# Finding the biaxial strain in the (0001) plane at which BaTiO3 (R3m) reaches a set band gap

Problem: at which biaxial strain in the (0001) plane does the band gap of BaTiO3 (R3m) reach 2.431 eV, within 0.010 eV? Calculations with WC in GPAW answer this. The setting must be one of 0, +1.5, +3 and +4.5 %, as no other runs are possible.

Run one is made at +4.5 % and gives 2.490 eV.

Result of the first run: too high, at an extreme setting. That leaves the settings on one side only. Next: +1.5 %, which gives 2.341 eV.

A straight line through the last two runs reaches the target at about +3.3 %. The nearest available setting is +3 %, which gives 2.433 eV.

The search therefore ends here, after three runs, with a result close enough to 2.431 eV.